Pressure needed for a chosen effective electron mass in GaB3PN3 (Pmm2)

The effective electron mass of GaB3PN3 (Pmm2) should come to 0.56 mₑ, give or take 0.01 mₑ. We vary the pressure and compute the effective electron mass with GFN1-xTB in tblite 0.8.0. The available settings are 0, 2, 4 and 8 GPa. No other settings can be run.

Starting at 0 GPa yields 0.73 mₑ.

The first run used an end setting and gave a value that was too high. Only settings on one side remain. The next is 2 GPa, which gives 0.63 mₑ.

A straight line through the last two points gives about 3.4 GPa. The nearest available setting is 4 GPa. It yields 0.59 mₑ.

Right direction, but too short. We continue to 8 GPa and get 0.56 mₑ.

So 8 GPa is the answer, with 0.56 mₑ. That took four runs.